## Setting the volume per atom of FeNi (P4/mmm) by adjusting the pressure

Target: a volume per atom of 10.108 Å³ for FeNi (P4/mmm), within 0.030 Å³. The pressure is varied in PBEsol runs with the unnamed plane-wave code. We can run at 0, 5, 10 and 15 GPa only.

The first run, at 5 GPa, gives 10.522 Å³. The current result is too high. This points to 15 GPa, because pressure lowers the volume per atom, and the run at 15 GPa gives 10.113 Å³. This meets the target of 10.108 Å³ within tolerance, and no further runs are needed.